## Locating the biaxial strain in the (10-10) plane at which ZnS (P6_3mc) attains a given minimum direct gap

This section reports on a search for the biaxial strain in the (10-10) plane at which ZnS (P6_3mc) attains a minimum direct gap of 2.125 eV, with a tolerance of 0.004 eV. All runs use PBEsol in VASP 6.6.1. Runs are possible at -1, -0.5, 0, +0.5 and +1 % and at no other settings.

The initial run was made at 0 % and produced 2.104 eV. The value falls short of the target, but from one run it cannot be told which way to go. A second calculation at +0.5 % was carried out for this reason and yielded 2.047 eV. The last step went in the wrong direction, so the next run was made on the other side, at -1 %. It gave 2.126 eV. The tolerance is met, and the search is accordingly closed. If the runs are interpolated, 2.125 eV exactly is expected at approximately -0.955 %.